# Pressure needed for a chosen lattice parameter c in MnNiSi (P6_3/mmc)

We look for the pressure at which MnNiSi (P6_3/mmc) has a lattice parameter c of 4.910 Å, within 0.003 Å. The runs use LDA in the unnamed code. The available settings are 0, 1.5, 3 and 6 GPa. No other settings can be run.

We start at 1.5 GPa. The result is 4.929 Å. The current value is too high, and pressure usually shortens the lattice parameters. We therefore try 6 GPa and get 4.881 Å. A straight line through the last two runs reaches the target near 3.3 GPa. The closest available setting is 3 GPa, which gives 4.912 Å. The value is close enough. The search ends after three runs.

Below is the full list of runs, in the order they were made.

```
pressure (GPa)  c (Å)
1.5             4.929
6               4.881
3               4.912
```